Among 12 crystals that contain molybdenum, one with a formation energy of -0.208 eV/atom, within 0.020 eV/atom, is sought. Calculations use r2SCAN+D3(BJ) in VASP, one candidate per run. For each candidate, the mean nearest-neighbour distance is available from earlier calculations. The values are as follows.

| candidate | structure | mean nearest-neighbour distance (Å) |
|---|---|---|
| TaMoSe2S2 | P3m1 | 2.49 |
| WMoSe4 | Pm | 2.53 |
| Mo3TeSe5 | Cm | 2.54 |
| ReMoTe2S2 | P-6m2 | 2.55 |
| WMo2Te3Se3 | Cm | 2.59 |
| MoS3 | P4/ncc | 2.14 |
| TaWMo2Se8 | Pmm2 | 2.54 |
| PtMoTe2Se2 | P3m1 | 2.60 |
| PtW2MoTe8 | Pm | 2.71 |
| MoN | P6_3mc | 2.14 |
| Mo4TeSe3S4 | Pm | 2.46 |
| ReMoSe2S2 | P-6m2 | 2.46 |

The choice is guided by earlier results for crystals that contain molybdenum: where the mean nearest-neighbour distance is larger, the formation energy is mostly higher as well.

Candidate one, MoS3, yields -0.521 eV/atom. The result is below target. Next is Mo4TeSe3S4, with a larger mean nearest-neighbour distance of 2.46 Å, giving -0.828 eV/atom. The rule of thumb fails for Mo4TeSe3S4: its result is further from the target. Factors besides mean nearest-neighbour distance play a part. PtW2MoTe8 follows, chosen for its larger mean nearest-neighbour distance of 2.71 Å. Result: -0.137 eV/atom. To bring the value down, WMo2Te3Se3 (mean nearest-neighbour distance 2.59 Å, so smaller) is tried: -0.445 eV/atom. PtMoTe2Se2 follows, chosen for its larger mean nearest-neighbour distance of 2.60 Å. Result: -0.214 eV/atom. The target is met within the tolerance, and this crystal ends the search.